# On the pressure needed for a given maximum atomic spin moment in FeNiPdPt (Pmmm)

Calculations with WC in SIESTA are used to find at which pressure the maximum atomic spin moment of FeNiPdPt (Pmmm) comes to 3.128 μB, within 0.005 μB. Before these calculations, the structures were relaxed with another method, PBE. Runs could be performed at 0, 4, 8 and 16 GPa and at no other settings.

A first calculation at 0 GPa gives 3.181 μB. With the first run placed at the extreme end of the range and its result too high, the search could only move in one direction. 4 GPa was therefore tried next, giving 3.155 μB. On a straight line through the two latest results, the target falls at about 8.2 GPa, and the run at 8 GPa, the nearest available setting, gives 3.129 μB. That result is within the tolerance, and no further runs were needed.